Among 10 crystals that contain sulfur, a crystal with a bulk modulus of 19.7 GPa, within 0.7 GPa, is sought. Candidates are calculated one after another with rVV10, using the unnamed plane-wave code. Values of the volume per atom from earlier calculations are available for all candidates and are collected below.

```
candidate            volume per atom (Å³)
SnTeS (P4_2mc)                      31.64
ZrTiSe5S (Pm)                       23.08
ThS (rock salt)                     24.04
TiSn2Te2S4 (C2/m)                   26.53
Ga2CoS4 (P-3m1)                     19.68
PtSnSe2S2 (P3m1)                    22.76
Sc2Ge2Se3S2 (P-3m1)                 23.05
InSbS (C2/m)                        30.24
Nb3SnS8 (P-3m1)                     21.65
Bi2Se2S (R-3m)                      28.85
```

In earlier results for crystals that contain sulfur, the volumes per atom and bulk moduli mostly move in opposite directions: a larger volume per atom goes with a lower bulk modulus. The search draws on this. Beginning with ZrTiSe5S, the calculation yields a bulk modulus of 37.0 GPa. This is above the target, so a crystal with a larger volume per atom is taken next. The choice is TiSn2Te2S4, whose volume per atom is 26.53 Å³, and it gives 28.7 GPa. The straight line defined by the two most recent results reaches the target at a volume per atom near 30.27 Å³. Accordingly, InSbS is calculated next, its volume per atom of 30.24 Å³ being the closest among those left. The result is 19.5 GPa. The crystal thus meets the target of 19.7 GPa, and the search concludes.